Calculations with MEAM, performed in LAMMPS 22 Jul 2025, are used to determine the thickness of a film with (001) faces at which NiPd (C2/m) attains a mean nearest-neighbour distance of 2.5758 Å, to within 0.0010 Å. The set of settings at which calculations were possible is limited to 4.3, 8.6, 13 and 17.3 Å.

Calculated at 8.6 Å, the value is 2.5710 Å.

The result falls short of the target, but one run alone does not show which way to move. A second run at 17.3 Å gives 2.5787 Å.

With the target bracketed by the runs at 8.6 Å and 17.3 Å, the next calculation is made at 13 Å, within that interval, yielding 2.5761 Å.

This value meets the target of 2.5758 Å within the tolerance, so no further runs are required.